# Matching a target band gap within crystals of space group Ama2

Using PBE in Quantum ESPRESSO, we calculate the band gap of 10 crystals of space group Ama2 one by one until one comes within 0.080 eV of 1.092 eV. Earlier calculations give the formation energy for each candidate:

| candidate | formation energy (eV/atom) |
|---|---|
| Al2GaInN4 | -0.75 |
| Al2PbO4 | -2.47 |
| NbV2In | 0.11 |
| BaMgSe2O7 | -1.48 |
| GaInAg2S4 | -0.40 |
| NbV2Ga | -0.15 |
| GaInAg2Te4 | -0.23 |
| SnPb2Se4 | -0.43 |
| NbW3 | 0.07 |
| Zn4TeSe2S | -0.64 |

In earlier results for crystals of space group Ama2, the crystals with a smaller band gap were mostly the ones with a higher formation energy, so we use the formation energy to guide the search.

Our first calculation is for NbV2In. The result is 0.000 eV. Since that falls short, we go for a lower formation energy. Zn4TeSe2S, with a formation energy of -0.64 eV/atom, gives 1.073 eV. The result falls inside the tolerance, so this crystal is the one we were after.